The task is to find which of 13 crystals that contain scandium has a volume per atom of 13.2 Å³, to within 0.4 Å³. We work through the candidates one by one. The calculations use PBE in VASP 6.6.1.

The mean atomic mass of each candidate is already known. It is listed below.

| candidate | structure | mean atomic mass (u) |
|---|---|---|
| Sc2PbB2O7 | R32 | 36 |
| MgScTlAg | F-43m | 95 |
| Sc5NiSb3 | P6_3/mcm | 72 |
| YbScSb4 | Amm2 | 118 |
| Ca2ScTaO6 | Amm2 | 40 |
| YScAlN3 | Pmmm | 34 |
| ScCd2SbO6 | Fm-3m | 49 |
| Sc3Co5B2 | P4/mbm | 45 |
| ScGaInN3 | P-3m1 | 45 |
| Sc2ZrRu3P3 | Amm2 | 64 |
| Sc2AlIn2N5 | R3m | 42 |
| Sc4AlGaN6 | C2/m | 30 |
| YSc6N7 | Immm | 33 |

The choice was guided by earlier results for crystals that contain scandium. In that group, those with a higher mean atomic mass mostly have a larger volume per atom.

The search begins with YScAlN3. Its volume per atom is 11.8 Å³. The value is too low, so the next crystal needs a higher mean atomic mass. We try Ca2ScTaO6 (40 u) and get 13.5 Å³. This result is within the tolerance, so the search is over. This is the crystal we wanted.